Our goal is a crystal with a bulk modulus of 87.0 GPa, within 3.0 GPa, among 13 crystals that contain phosphorus. With SevenNet-l3i5 in SevenNet 0.13.0, we calculate one candidate at a time until we find one. The table below lists the mean nearest-neighbour distance of every candidate, taken from earlier calculations.

| candidate | structure | mean nearest-neighbour distance (Å) |
|---|---|---|
| Ga5AsP4 | Cm | 2.388 |
| MoP2 | C2/m | 2.394 |
| ZnGeSbP | I2_12_12_1 | 2.465 |
| In2PF | P4/nmm | 2.567 |
| AlP | wurtzite | 2.381 |
| AlGa4SbAs2P2 | Cm | 2.439 |
| In7SbAs2P4 | Cm | 2.616 |
| MnCoP | P-62m | 2.261 |
| Al4AsP3 | R3m | 2.387 |
| Ga5SbAsPN2 | Cm | 2.152 |
| GaP | zinc blende | 2.384 |
| Al4SbAs2P | P3m1 | 2.475 |
| Al2In3As3P2 | Cm | 2.478 |

We can guide the search with a trend seen in earlier results for crystals that contain phosphorus: where the mean nearest-neighbour distance is larger, the bulk modulus is mostly lower.

As a first candidate we take In2PF, which gives 49.3 GPa. The result lies below the target. Following the rule of thumb, we pick a crystal whose mean nearest-neighbour distance is smaller, namely AlGa4SbAs2P2 (2.439 Å), and obtain 63.6 GPa. From the last two results, a linear estimate gives a mean nearest-neighbour distance of roughly 2.230 Å. Among the candidates left, MnCoP is nearest with 2.261 Å. The result is 128.5 GPa. A straight line through the last two results puts the target at a mean nearest-neighbour distance of about 2.375 Å. Nearest remaining: AlP (2.381 Å), which gives 85.3 GPa. The calculation for AlP gives 85.3 GPa, within the tolerance, so we stop here after four runs.